We search 10 crystals of space group P6/mmm for a density of 7.236 g/cm³. The tolerance is 0.300 g/cm³. Candidates are calculated one at a time with PBE in SIESTA. Each candidate's mean atomic mass is known in advance, as follows:

| candidate | mean atomic mass (u) |
|---|---|
| La2Al3Ga3Pd4 | 82.80 |
| YGa2 | 76.12 |
| LaZn3Si2 | 65.20 |
| LaIr3Si2 | 128.62 |
| BaSn5 | 121.81 |
| LaOs3Sn2 | 157.84 |
| CaZn2 | 56.95 |
| LaPt3B | 146.99 |
| BaPd5 | 111.57 |
| Si2Sn | 58.29 |

Among crystals of space group P6/mmm, a higher mean atomic mass mostly goes with a higher density. Earlier results show this. It guides which candidate to try next.

We start with YGa2. The result is 5.942 g/cm³.

We are below the target. We pick a crystal with a higher mean atomic mass. That is La2Al3Ga3Pd4, with 82.80 u, and it gives 7.252 g/cm³.

That crystal meets the target of 7.236 g/cm³. The search ends after two runs.